Tuning of the volume per atom of NaCl (rock salt) by pressure

At which pressure does the volume per atom of NaCl (rock salt) come to 22.010 Å³, within 0.200 Å³? This is answered by PBEsol calculations carried out in VASP 6.6.1. Calculations can be carried out only at 0, 2, 4 and 6 GPa.

The calculation at 6 GPa yields 18.716 Å³. It is known that pressure lowers the volume per atom. With the current value too low, 4 GPa was therefore chosen next, and 19.512 Å³ was obtained.

Not far enough yet. The next run is made further on, at 2 GPa, and gives 20.521 Å³. From a straight line through the last two results, the target is expected at about −1.0 GPa. The run at 0 GPa, the nearest possible, gives 21.887 Å³. This result lies within the tolerance of the target value, so no further runs were made.